A target minimum direct gap sought across crystals that contain aluminium

This record addresses the following question: which of 11 crystals that contain aluminium has a minimum direct gap of 5.74 eV, within 0.20 eV? The minimum direct gap is calculated for one candidate at a time with r2SCANh in the unnamed code. Prior to these calculations, all structures had been relaxed using PBEsol.

The mean atomic mass of each candidate is already known and is listed below.

| candidate | structure | mean atomic mass (u) |
|---|---|---|
| LaAl2BiO6 | R32 | 50 |
| AlGa3In2Sb6 | P3m1 | 100 |
| Al2InB2N5 | R3m | 26 |
| Al2GaB2N5 | R3m | 22 |
| AlGaO3 | R3c | 29 |
| AlGa3In2As6 | P3m1 | 76 |
| AlGa3In2N6 | P3m1 | 46 |
| Al3As2P | P3m1 | 44 |
| AlGa3In2P6 | P3m1 | 54 |
| ScAl2B2N5 | R3m | 19 |
| La2ScAlO6 | P2_1/c | 45 |

Among crystals that contain aluminium, a higher mean atomic mass has mostly gone with a smaller minimum direct gap in earlier results, and the search uses this as a guide.

The search starts with LaAl2BiO6, which gives 3.98 eV.

This result is too low. A crystal with a lower mean atomic mass is therefore next. This is AlGaO3, with a mean atomic mass of 29 u. It gives 5.72 eV.

This crystal is the one that was sought, and the search ends here.